We wish to determine the pressure that brings the minimum direct gap of LiHfTiBiO6 (F-43m) to 1.543 eV, to within 0.010 eV. The calculations are made in VASP 6.6.1 with PBEsol. Only the settings 0, 3, 6, 9 and 12 GPa are available for the calculations.

At 0 GPa, the calculated value is 1.338 eV. With the first run at an end of the range and its result too low, the remaining candidates lie on one side. 3 GPa is run next and gives 1.392 eV. Assuming a straight line through the two most recent points, we expect the target at about 11.4 GPa. The run at 12 GPa, the nearest available setting, gives 1.540 eV. The value agrees with the target of 1.543 eV within the tolerance, which concludes the search after three runs.

All of the calculations described above are gathered below, listed in the order in which they were made.

| pressure (GPa) | minimum direct gap (eV) |
|---|---|
| 0 | 1.338 |
| 3 | 1.392 |
| 12 | 1.540 |